Finding the strain along [001] under uniaxial stress at which SnPbO3 (Amm2) attains a chosen band gap

I sought the strain along [001] under uniaxial stress at which the band gap of SnPbO3 (Amm2) reaches 1.06 eV within 0.01 eV, using rVV10 calculations in VASP. The structures used here had been relaxed with PBE in advance. Calculations can be carried out only at the following settings: -3, -2, -1 and 0 %.

The initial calculation at 0 % resulted in 0.91 eV. My first run, at an end of the range of settings, fell short of the target. With every remaining setting on one side of it, I continued with -2 % and obtained 1.04 eV. The result approached the target but did not reach it. Going on to -3 % gave 1.09 eV. No available setting reached the target. The neighbouring settings -3 % and -2 % gave results on either side of 1.06 eV, but neither fell within the tolerance. The closer of the two was -2 %, with 1.04 eV, and a linear interpolation between them places the target at about -2.4 %.

For reference, I give every run in the following table, in the order in which it was performed.

| strain (%) | band gap (eV) |
|---|---|
| 0 | 0.91 |
| -2 | 1.04 |
| -3 | 1.09 |